Which biaxial strain in the (001) plane gives TaNbAsP (Pmm2) a volume per atom of 16.32 Å³ within 0.03 Å³? Runs with MACE-MPA-0 in MACE answer this. The available settings are limited to -1.5, -0.75, 0, +0.75 and +1.5 %.

First run at +0.75 % gives 16.70 Å³. Current value: too high. Because stretching a crystal usually gives it more volume, the search moves to -0.75 % and obtains 16.43 Å³. A straight line through the last two runs reaches the target at about -1.36 %. The nearest available setting, -1.5 %, gives 16.31 Å³. The search is complete after three runs, as this result lies within tolerance.